### NiSi2 (fluorite): setting the mean nearest-neighbour distance through the choice of shear strain between [001] and [110]

The aim was a mean nearest-neighbour distance of 2.3086 Å for NiSi2 (fluorite), to within 0.0010 Å, by adjusting the shear strain between [001] and [110]. The calculations used PBEsol in the unnamed code. Please keep in mind that only 0, +1.5, +3 and +4.5 % can be computed. Intermediate settings are not accessible.

At 0 %, the calculation gives 2.3331 Å. With the first run at the end of the available range giving a value that is too high, all remaining settings lie on one side of it. Of these, +1.5 % is tried next and gives 2.3249 Å.

Drawing a straight line through the two most recent points puts the target near +4.5 %, so the next run is at +4.5 %, the closest setting available, and it yields 2.3080 Å. This meets the target within the tolerance. The search is complete after three runs.